We look for a crystal among 12 single layers with an ionisation energy of 6.97 eV. A result within 0.10 eV counts. Each candidate is calculated on its own with HSE06@PBE in GPAW 26.7.0. The relaxation of the structures was done beforehand, with PBE+D3(BJ).

For each candidate, the band gap is already known from earlier calculations. The table shows these values.

\begin{tabular}{lr}
\hline
candidate & band gap (eV) \\
\hline
Mg2SnBr6 & 3.656 \\
ZnGeBr6 & 2.479 \\
LiBiBr4 & 3.338 \\
MgPb3I8 & 3.342 \\
Li2TeO3 & 5.287 \\
GaAgBr4 & 2.617 \\
Bi2S2O & 1.225 \\
AlAgCl4 & 4.773 \\
SnO2 & 4.171 \\
PtTe2 & 0.968 \\
As2Te3 & 1.036 \\
CaAsTe3 & 1.410 \\
\hline
\end{tabular}

For single layers, earlier results show that the band gap and the ionisation energy mostly rise together. So a larger band gap points to a higher ionisation energy. I chose candidates with this in mind.

The first candidate is As2Te3. Its ionisation energy comes out as 4.98 eV. The value is too low, so the next crystal needs a larger band gap. We try LiBiBr4 (3.338 eV) and get 7.54 eV. From the last two results, a straight line suggests a band gap near 2.825 eV. We take GaAgBr4, whose band gap is 2.617 eV. The result is 7.03 eV. This is within the tolerance. So this crystal is the one, found after three runs.